The goal is an estimated Vickers hardness of 5.98 GPa, within 0.20 GPa, among 11 crystals of space group Pmm2. The candidates are calculated one by one with r2SCAN in the unnamed code. Below is the volume per atom of every candidate as obtained in earlier calculations.

```
candidate      volume per atom (Å³)
In6Sb3AsP2                     30.7
Ga6Sb3AsP2                     24.8
Al3In3Sb2AsP3                  26.1
Si7Sn                          21.7
Al5InAs6                       23.7
GaIn5N6                        14.8
Al5InP6                        21.3
Si7Ge                          20.4
AlGaSbP                        24.5
GaInAsP                        24.2
Si7C                           17.3
```

Among crystals of space group Pmm2, a larger volume per atom has mostly gone together with a lower estimated Vickers hardness in earlier results. We use this to choose the next candidate.

For GaIn5N6, the first candidate, the calculation yields 9.21 GPa. The target lies below this value. The next crystal should have a larger volume per atom, and Al5InP6, at 21.3 Å³, is chosen. Its result is 7.29 GPa. Fitting a straight line through the two most recent results gives a volume per atom of about 25.7 Å³, and the nearest remaining candidate, Al3In3Sb2AsP3 at 26.1 Å³, yields 5.21 GPa. The linear estimate from the last two results is a volume per atom of about 24.3 Å³, so we take GaInAsP, whose volume per atom of 24.2 Å³ is nearest among those left. It gives 5.99 GPa. That matches the target of 5.98 GPa closely enough, and this crystal is the one the search was after.